This example shows how to search 12 crystals that contain gallium for a formation energy of -1.10 eV/atom, to within 0.06 eV/atom, by calculating the formation energy of one candidate at a time with PBE in CP2K. From earlier calculations we already know the volume per atom of each candidate:

<table>
<tr><th>candidate</th><th>volume per atom (Å³)</th></tr>
<tr><td>AlGaIn2S6 (P-6m2)</td><td>21.51</td></tr>
<tr><td>ScGaO3 (cubic perovskite)</td><td>13.52</td></tr>
<tr><td>AlGaCu2O4 (P-3m1)</td><td>10.91</td></tr>
<tr><td>Al2Ga2Sb3As (P-4m2)</td><td>28.70</td></tr>
<tr><td>Ga3Co (P4_2/mnm)</td><td>15.96</td></tr>
<tr><td>GaInO3 (R3c)</td><td>11.64</td></tr>
<tr><td>Ga7As3P4 (R3m)</td><td>22.25</td></tr>
<tr><td>GaInAs2 (P4/mmm)</td><td>22.55</td></tr>
<tr><td>Al2Ga3Sb4As (Cm)</td><td>28.92</td></tr>
<tr><td>GaIn5SbAs5 (P3m1)</td><td>30.04</td></tr>
<tr><td>Hf4GaN3 (P6_3/mmc)</td><td>13.51</td></tr>
<tr><td>ScGa2InO6 (P-3m1)</td><td>11.77</td></tr>
</table>

Earlier results for crystals that contain gallium show that those with a larger volume per atom mostly have a higher formation energy. We use this to guide our choice.

The search starts with Ga3Co, for which we obtain -0.25 eV/atom.

The result is above the target, so the next candidate should have a smaller volume per atom. We choose GaInO3, with 11.64 Å³, and get -1.60 eV/atom.

A linear estimate from the last two results suggests a volume per atom of about 13.24 Å³. Among those left, Hf4GaN3 is nearest at 13.51 Å³. Its result is -1.57 eV/atom.

That falls short of the target, so we choose a candidate with a larger volume per atom, namely ScGaO3 at 13.52 Å³. The calculation gives -1.50 eV/atom.

It is worth pausing to see why we stop here. The guiding rule, together with what we have calculated, tells us that volume per atom ought to lie between 13.52 Å³ and 15.96 Å³. When we check the remaining candidates, none of them does. The best result we obtained was for ScGaO3, at -1.50 eV/atom, after four runs in all.